Task: among 8 crystals of space group P6/mmm, find one with a density of states near the Fermi level of 0.322 states/eV per atom (tolerance 0.010 states/eV per atom). Method: RPBE, in Elk 10.4.9, one candidate per run. Structures: relaxed with PBEsol before these calculations. The mean atomic mass of each candidate is already known:

| candidate | mean atomic mass (u) |
|---|---|
| SrAg5 | 104 |
| ScB2 | 22 |
| SrAu5 | 179 |
| TaB2 | 68 |
| ZrB2 | 38 |
| NbB2 | 38 |
| Ti | 48 |
| TiB2 | 23 |

Among crystals of space group P6/mmm, a higher mean atomic mass has mostly gone with a higher density of states near the Fermi level in earlier results. The choice of candidate follows this trend.

Starting with SrAu5, the density of states near the Fermi level comes out as 0.335 states/eV per atom. Above the target, so the choice moves to a lower mean atomic mass. TaB2 (68 u) gives 0.328 states/eV per atom. The result matches the target 0.322 states/eV per atom, so this is the crystal looked for. The search stops after two runs.